We searched 12 crystals of two elements for one with a density of states near the Fermi level of 1.07 states/eV per atom (within 0.03 states/eV per atom). Candidates were calculated one after another with TPSS in VASP. All calculations started from structures that had been relaxed with LDA. The candidates and their already known mean atomic masses were as follows.

```
candidate       mean atomic mass (u)
AuSn4 (Ccce)                  134.36
CoMo3 (Cmmm)                   86.70
MnFe3 (C2/m)                   55.62
PdSn4 (Ccce)                  116.25
CoRu2 (C2/c)                   87.02
VO2 (fluorite)                 27.65
Fe3Co (Cmmm)                   56.62
PtSn4 (Ccce)                  133.98
TaW3 (Fm-3m)                  183.12
InSn4 (Ccce)                  117.93
IrRu2 (C2/c)                  131.45
RhRu2 (C2/c)                  101.68
```

We used a trend from earlier results for crystals of two elements: those with a higher mean atomic mass mostly have a lower density of states near the Fermi level.

The first candidate was MnFe3, and its density of states near the Fermi level came out as 1.63 states/eV per atom. This was too high, so a crystal with a higher mean atomic mass came next: InSn4, whose mean atomic mass is 117.93 u. It gave 0.52 states/eV per atom. Joining the last two results by a straight line gave a mean atomic mass of about 87.06 u. We took CoRu2, the nearest remaining candidate at 87.02 u, and got 1.05 states/eV per atom. That matched the target of 1.07 states/eV per atom, and no further crystals were checked.